A crystal with a set lattice parameter a, chosen from crystals with the cubic perovskite structure

This section searches 12 crystals with the cubic perovskite structure for one whose lattice parameter a is 4.1312 Å, within 0.0500 Å. Each candidate is calculated in turn with PET-MAD-S 1.6 in UPET 0.3.1. The mean atomic mass of each candidate is already known and is listed below.

| candidate | mean atomic mass (u) |
|---|---|
| KWO3 | 54.19 |
| TlHgCl3 | 102.26 |
| SnPbO3 | 74.78 |
| GeSnO3 | 47.87 |
| NaWO3 | 50.97 |
| InWO3 | 69.33 |
| PbZrO3 | 69.28 |
| LiWO3 | 47.76 |
| KTaS3 | 63.25 |
| RbHgH3 | 57.82 |
| MgHfO3 | 50.16 |
| CsGeI3 | 117.25 |

In earlier results for crystals with the cubic perovskite structure, a larger lattice parameter a is mostly found together with a higher mean atomic mass. This helps in picking the next candidate. The first result is that of MgHfO3: 4.0519 Å. This is below the target, and KWO3 is chosen next for its higher mean atomic mass of 54.19 u. It yields 3.9297 Å. The result for KWO3 moved away from the target, against the rule of thumb, so the mean atomic mass is not all that counts. The search continues. With the value too low, a candidate with a higher mean atomic mass follows. KTaS3, whose mean atomic mass is 63.25 u, gives 4.8405 Å. According to a straight line through the last two results, a mean atomic mass of about 56.19 u should meet the target. The closest of the remaining crystals is RbHgH3, with 57.82 u, which gives 4.1336 Å. With this, the search has found the crystal it was looking for after four runs.